The search determines the biaxial strain in its plane at which the maximum zone-centre phonon frequency without LO shift of B2SbN (single layer) reaches 1133.8 cm⁻¹ to within 1.0 cm⁻¹, using PET-MAD-S 1.6 calculations in UPET. The runs are restricted to 0, +0.75, +1.5 and +2.25 %.

The search starts at 0 %, with 1151.2 cm⁻¹. A value above the target at the outermost setting leaves settings on one side only. The next, +0.75 %, yields 1142.8 cm⁻¹. By a straight line through the two latest runs, the target lies at about +1.55 %, so +1.5 % is next, giving 1133.5 cm⁻¹. This meets the target within the tolerance and concludes the search.